Search among crystals that contain cadmium for a target formation energy

The aim is to find, among 16 crystals that contain cadmium, one with a formation energy of -2.3693 eV/atom, within 0.0800 eV/atom. Candidates are calculated one by one with PBE in GPAW 26.7.0. The following table gives the known mean atomic mass of every candidate.

```
candidate    structure  mean atomic mass (u)
CdSnBiAs           R3m                 128.8
Zn2CdSeS2         Imm2                  64.4
ZnCd2HgSe4          Cm                 100.8
K6CdTe4         P6_3mc                  77.9
Zn2CdHgS4        P-42m                  71.5
Mg6ZnCd3O10         Pm                  35.4
Zn2CdAsP          P4mm                  69.8
Mg2ZnCdSe4        P4mm                  67.8
ZnCd3Se4         P-43m                  89.8
CdSn2O3             Cm                  66.3
Cd8Te3SeS4        P3m1                  93.1
Cd3TeSe2          Imm2                 103.8
CdSn2Te2Se        P3m1                 114.0
Zn5Cd3Se3S5         Cm                  66.3
Mn3CdSe4          P3m1                  74.1
Mg5CdO6           C2/m                  27.5
```

In earlier results for crystals that contain cadmium, the formation energy is mostly higher when the mean atomic mass is higher. This is used to choose the next candidate.

The first candidate is ZnCd2HgSe4, with a calculated formation energy of -0.5431 eV/atom. Since the value is above the target, a candidate with a lower mean atomic mass follows: Mg5CdO6, at 27.5 u. Result: -2.3597 eV/atom. The target value -2.3693 eV/atom is met by this crystal, and the search stops.